Target: a film height of 2.739 Å for NbSO (single layer), within 0.004 Å. The biaxial strain in its plane is varied in r2SCAN runs with GPAW 26.7.0. Calculations can be done at -2.4, 0, +1.2 and +2.4 % and at no other settings.

A first run at 0 % yields 2.696 Å. Too low. One run gives no direction, so the second is at -2.4 %, giving 2.742 Å. That is close enough to the target of 2.739 Å, and the search stops after two runs. By interpolation between runs, the value 2.739 Å falls at about -2.24 %.